### Adjusting the share of N replaced by P to give BN (zinc blende) a chosen shear modulus

The aim is a shear modulus of 134 GPa for BN (zinc blende), within 10 GPa, by changing the share of N replaced by P. Each setting was calculated with PET-OMAD-S, using UPET. Since the calculations can only be done at 0, 25, 50, 75 and 100 %, the question really comes down to which of these settings gets closest.

Starting at 75 %, the value is 180 GPa. That lies above the target, and from one run there is no way to know the right direction. So I checked 25 %, and it gives 239 GPa. That step went the wrong way, so the next run is at 100 %, on the other side. It gives 133 GPa. Since this is within the tolerance, the search is finished, with three runs in total.